The question was which of 13 crystals that contain niobium had an effective electron mass of 0.28 mₑ, within 0.02 mₑ. The effective electron mass was calculated for one candidate at a time with PBEsol in FLEUR. The table below lists the band gap of the candidates, as obtained in earlier calculations.

```
candidate     structure  band gap (eV)
KNbO3               R3m          2.134
NbFeBi     half-Heusler          0.596
KBaZrNbO6         F-43m          2.298
NaNbS2         P6_3/mmc          0.592
LaNbO4             Cmmm          2.002
KBaNbPbO6         F-43m          1.434
NbFeAs     half-Heusler          0.547
NbTlO4             Cmmm          1.373
NbBiO4             Cmmm          1.361
ScNbO4             Cmmm          2.143
LiNbS2         P6_3/mmc          0.650
NbGaO4             Cmmm          1.584
Li2NbBiO6            R3          1.523
```

Previous results for crystals that contain niobium indicated that the band gap and the effective electron mass mostly rose together, with a larger band gap usually meaning a larger effective electron mass. This informed the selection.

The first candidate was NbGaO4, whose effective electron mass came out as 0.59 mₑ.

As the result lay above the target, NbFeAs was taken next for its smaller band gap of 0.547 eV, and it gave 0.29 mₑ.

This crystal met the target within the tolerance, which concluded the search after two runs.